**Selection among crystals that contain tellurium of a crystal with a prescribed formation energy**

Among 13 crystals that contain tellurium, a crystal is sought whose formation energy is -1.259 eV/atom, to within 0.050 eV/atom. For this purpose the formation energy is calculated candidate by candidate with SCAN using GPAW. The table below lists the known mean atomic mass of each candidate.

| candidate | mean atomic mass (u) |
|---|---|
| TaTe4 (P4/mcc) | 138.27 |
| Zn4TeSeS2 (P-42m) | 66.53 |
| Cd2TeSe (P3m1) | 107.85 |
| ScAgTeS (Pmm2) | 78.12 |
| Cd3TeSe2 (I-4m2) | 103.80 |
| YAgTeS (Pmm2) | 89.11 |
| HgTe (zinc blende) | 164.09 |
| Zn2TeSe (P3m1) | 84.33 |
| Zn3TeSe2 (I-4m2) | 80.28 |
| GeTe (rock salt) | 100.11 |
| Zn4Te2SeS (P-42m) | 78.47 |
| Mg3TeSe2 (I-4m2) | 59.74 |
| GeTe (R3m) | 100.11 |

In earlier results for crystals that contain tellurium, the formation energy mostly rises with the mean atomic mass, a higher mean atomic mass going with a higher formation energy. This trend guides the selection.

As the first candidate, Zn3TeSe2 is taken. Its formation energy comes out as -0.665 eV/atom. The value is too high. The next candidate is therefore Mg3TeSe2, whose mean atomic mass is lower, at 59.74 u, and for which -1.276 eV/atom is obtained. This crystal meets the target of -1.259 eV/atom within the tolerance and is thus the one that was sought. The search required two runs.